### Finding the biaxial strain in the (001) plane that gives Mg3As2 (Pn-3m) a chosen mean nearest-neighbour distance

The aim is to set the biaxial strain in the (001) plane so that Mg3As2 (Pn-3m) reaches a mean nearest-neighbour distance of 2.687 Å, to within 0.001 Å. Calculations with PBEsol in the unnamed code are used for this. Bear in mind that the runs are limited to 0, +0.8, +1.6 and +2.4 %.

Run one, at 0 %, returns 2.668 Å. The current value is too low. It is known that stretching a crystal usually moves its atoms apart. This points towards +0.8 %, which gives 2.677 Å. On a straight line through the last two results, the target lies at about +1.69 %. At +1.6 %, the nearest available setting, we get 2.687 Å. This meets the target of 2.687 Å. We stop here.